Calculations with SevenNet-0 in SevenNet 0.13.0 were made, one candidate at a time, to find which of 11 crystals that contain nickel had a mean nearest-neighbour distance of 2.4951 Å within 0.0200 Å. The candidates, with their mean atomic mass as already known:

```
candidate,mean atomic mass (u)
Ni3Si5Sb (P3m1),48.7
Fe2NiPt (P3m1),91.4
Ni6SiGe (P4/mmm),56.6
NiIrSi2 (Pmc2_1),76.8
Al8Ni2Cu4IrRu (Immm),55.0
MgNi2O4 (spinel),29.4
RbNiF3 (cubic perovskite),40.2
NiPd2RuGe2 (P4/nmm),86.3
NiPdGe2 (Pmn2_1),77.6
Cs2Ni3Se4 (Fmmm),84.2
Al2NiAg (P2/m),55.1
```

For crystals that contain nickel, a higher mean atomic mass had mostly gone with a larger mean nearest-neighbour distance in earlier results, and this was used to decide which candidate to try. The first candidate was RbNiF3, with a mean nearest-neighbour distance of 2.2404 Å. The value was below the target. A higher mean atomic mass was needed, and NiIrSi2, at 76.8 u, gave 2.3604 Å. This was too low, so a crystal with a higher mean atomic mass came next: Fe2NiPt, whose mean atomic mass was 91.4 u. It gave 2.4863 Å. That result was within the tolerance, and the search among the crystals ended with this one.